The aim here is to identify, among 9 crystals of four elements, a crystal whose band gap equals 0.67 eV within 0.10 eV. Candidates are calculated one after another with HSE06@PBE in GPAW. Prior to these calculations, all structures were relaxed with r2SCAN. The following table lists the candidates together with their known mean atomic mass.

\begin{tabular}{lr}
\hline
candidate & mean atomic mass (u) \\
\hline
ZnCdHgTe3 (Cm) & 126.86 \\
Ge4Te2SeS (C2/m) & 82.09 \\
TaNb3Al4O16 (Immm) & 34.32 \\
ZnCd5SeS5 (P2) & 72.23 \\
AlInSbP (R3m) & 73.63 \\
BaHf2SnO6 (Pmm2) & 70.90 \\
Al2Ga3InN6 (R3) & 38.50 \\
Na3BSeS2 (C2/c) & 31.84 \\
RbKZrF6 (P-3m1) & 36.64 \\
\hline
\end{tabular}

In earlier results for crystals of four elements, the mean atomic mass and the band gap mostly move in opposite directions, those with a higher mean atomic mass having a smaller band gap. This serves as a guide to the choice.

1. The search begins with Ge4Te2SeS, whose band gap is calculated to be 0.56 eV.
2. To raise the result, the search moves to a lower mean atomic mass, selecting AlInSbP (73.63 u). The value obtained is 0.73 eV.

This crystal thus satisfies the criterion, and the search ends here.